The aim is to find which of 11 crystals of space group P4/mmm has a formation energy of 0.434 eV/atom, within 0.100 eV/atom. The formation energy is calculated for one candidate at a time with PBE in Quantum ESPRESSO. For each candidate, the mean nearest-neighbour distance from earlier calculations is given below.

```
candidate,mean nearest-neighbour distance (Å)
CuHg2Ir,2.7965
Fe2Co2NiPt,2.4565
BaIn4Sn3,3.1800
RbGeIBr2,3.0533
ZnPt6Sn,2.7905
ZrPbSeO2,2.3965
CsLiZnF4,2.2024
CuW,2.6419
Ba2NbAlO6,2.1511
NbCo2Ir,2.6404
MnCoNi6,2.4864
```

In earlier results for crystals of space group P4/mmm, the mean nearest-neighbour distance and the formation energy mostly rise together: a larger mean nearest-neighbour distance comes with a higher formation energy. This is used to select candidates.

For the first candidate, NbCo2Ir, the formation energy comes out as -0.306 eV/atom.

To bring the value up, CuHg2Ir is calculated next, with a larger mean nearest-neighbour distance of 2.7965 Å. It yields 0.400 eV/atom.

With this result the target of 0.434 eV/atom is met, and the search stops after two runs.